Finding the pressure that gives FeRuBi2O6 (C2/m) a set maximum atomic spin moment

Target: a maximum atomic spin moment of 2.843 μB for FeRuBi2O6 (C2/m), within 0.030 μB. Calculations with PBEsol in VASP search over pressure. Only the settings 0, 1.5, 3 and 4.5 GPa are available for runs.

The search starts at 0 GPa and gets 3.133 μB. The first run used the extreme setting and gave a value that is too high, so only settings on one side remain. The next is 1.5 GPa, which gives 2.979 μB.

A linear estimate from the last two runs puts the target near 2.8 GPa. The closest setting, 3 GPa, yields 2.838 μB. That meets the target of 2.843 μB within tolerance. The search stops here, after three runs.